## Finding the pressure that gives Ga2SbAs (P-4m2) the wanted lattice parameter c

For Ga2SbAs (P-4m2) we search for the pressure that gives a lattice parameter c of 11.877 Å within 0.008 Å. Each run is a PET-OMat-S calculation in UPET 0.3.1. Calculations can be done at 0, 0.5, 1 and 2 GPa, and at no other setting.

Starting point: 2 GPa, which gives 11.807 Å. The current result is too low. It helps to recall that pressure usually shortens the lattice parameters. Following that, we moved to 1 GPa, with a result of 11.880 Å. That meets the target of 11.877 Å within the tolerance, so no further runs are needed. For exactly 11.877 Å, interpolation between the runs gives about 1.041 GPa.